Target in-plane stress of Rb2MnF6 (Fm-3m) and the corresponding biaxial strain in the (111) plane

This memo sets out a search for the biaxial strain in the (111) plane giving Rb2MnF6 (Fm-3m) an in-plane stress of -0.3 GPa within 0.1 GPa, using AM05 calculations in SIESTA 5.4.2. The settings that can be calculated are -1.6, -0.8, +0.8 and +1.6 %. Values in between cannot be run.

A first calculation at +0.8 % yields 0.2 GPa. Because more stretching needs more tensile stress, a value that is too high points towards -1.6 %. That setting is run next and yields -0.6 GPa. The last two runs, joined by a straight line, point to about -0.70 %. The run at -0.8 %, the nearest available, gives -0.3 GPa. This meets the target of -0.3 GPa within tolerance. The search is complete after three runs.

For reference, all runs are tabulated below in chronological order.

\begin{tabular}{lr}
\hline
strain (\%) & in-plane stress (GPa) \\
\hline
0.8 & 0.2 \\
-1.6 & -0.6 \\
-0.8 & -0.3 \\
\hline
\end{tabular}